### Target mean nearest-neighbour distance for Al4As3P (P-43m): search over share of As replaced by Sb

Calculations with PBEsol in Quantum ESPRESSO are used to determine the share of As replaced by Sb at which the mean nearest-neighbour distance of Al4As3P (P-43m) equals 2.4145 Å, within 0.0050 Å. Calculations are available only at the following settings: 0, 33.3, 66.7 and 100 %.

The first run, at 66.7 %, gives 2.4835 Å. The result exceeds the target. To establish the direction, a second run is made at 0 %. It gives 2.4140 Å.

The result agrees with the target of 2.4145 Å within the tolerance, so no further runs were made. Interpolation between the runs gives about 0.5 % as the setting for exactly 2.4145 Å.